## Screening crystals of space group Immm that contain germanium for a target density of states near the Fermi level

This search looks among 9 crystals of space group Immm that contain germanium for one whose density of states near the Fermi level is 0.356 states/eV per atom within 0.006 states/eV per atom, calculating candidates one by one with PBEsol in VASP 6.6.1. The table below gives the known mean atomic mass of each candidate.

| candidate | mean atomic mass (u) |
|---|---|
| Zr2ZnNiGe2 | 75.3 |
| PtGe2Se3 | 96.2 |
| EuZnGe | 96.7 |
| Co2PtGe6 | 83.2 |
| CrGe2S3 | 48.9 |
| Pd2Pt4Si2Ge | 124.7 |
| LiGe | 39.8 |
| CoNi2Ge6 | 68.0 |
| CrGe2Se3 | 72.4 |

Among crystals of space group Immm that contain germanium, a higher mean atomic mass has mostly gone with a higher density of states near the Fermi level in earlier results, which helped direct the search. The first calculation, for LiGe, yields 0.179 states/eV per atom. With the result too low, the search moves to CrGe2S3, whose mean atomic mass of 48.9 u is higher, and obtains 0.262 states/eV per atom. From the last two results, a linear estimate suggests a mean atomic mass of about 59.2 u. Among the remaining crystals, CoNi2Ge6 (68.0 u) lies nearest and gives 0.357 states/eV per atom. This crystal therefore meets the target of 0.356 states/eV per atom, which completes the search after three runs.